Sought: one of 15 crystals of space group R3m with a maximum zone-centre phonon frequency without LO shift of 836.8 cm⁻¹, within 30.0 cm⁻¹. Candidates are calculated one at a time with PET-MAD-S 1.6 in UPET.

The mean atomic mass of each candidate is already known:

```
candidate        mean atomic mass (u)
TiMoSiC                            46
ZnPb3Te3Se                        144
Si6GeC3                            28
Ga7AsP6                            53
Sc2Al2BN5                          22
Hf5Ge2SnC2                        118
GaCuTeS                            73
ScBN2                              21
Ga5SbAsP3                          64
Al5As2P3                           38
Cs3RbLi2In2Br12                    84
Si6GeSn3                           60
Al4SiC2                            23
Zr4HfCN4                           61
Y2ScAlN4                           38
```

Earlier results for crystals of space group R3m show that a higher mean atomic mass mostly goes with a lower maximum zone-centre phonon frequency without LO shift. This guides the choice of candidates.

First candidate: TiMoSiC. Its maximum zone-centre phonon frequency without LO shift comes out as 629.1 cm⁻¹. The value falls short of the target, so the next candidate has a lower mean atomic mass. ScBN2, at 21 u, gives 1029.2 cm⁻¹. This is too high, so the next candidate has a higher mean atomic mass: Y2ScAlN4, with 38 u. It gives 658.0 cm⁻¹. Drawing a straight line through the two most recent results points to a mean atomic mass of roughly 30 u. Among the candidates left, Si6GeC3 lies closest, at 28 u, and its calculation returned 804.1 cm⁻¹. Following a linear estimate, the target should lie at a mean atomic mass of about 26 u. No remaining crystal is closer to this than Al4SiC2, at 23 u. Its result is 826.2 cm⁻¹. The result is within the tolerance. This crystal is the one sought, found after five runs.